Which of 8 crystals of space group Pmmn has a phonon-limited resistivity at 300 K of 18.80 μΩ cm, to within 0.60 μΩ cm? The phonon-limited resistivity at 300 K is calculated with PBEsol in the unnamed code, one candidate at a time.

From earlier calculations, the candidates have the following values of Fermi velocity.

```
candidate	mean Fermi velocity (×10⁵ m/s)
CuRh	2.411
CuAg	9.675
CuPt	3.678
AgAu	11.315
CuIr	2.834
AlSb	8.840
AgPd	4.209
AlAg	9.291
```

For crystals of space group Pmmn, earlier results link a higher Fermi velocity with a lower phonon-limited resistivity at 300 K in most cases. That trend steers the choice of candidate.

For CuPt, the first candidate, the phonon-limited resistivity at 300 K is 9.98 μΩ cm.

Too low. The next candidate should have a lower Fermi velocity, so CuRh (2.411 ×10⁵ m/s) is tried. It gives 18.63 μΩ cm.

The crystal matches the target of 18.80 μΩ cm, so no further crystals need checking.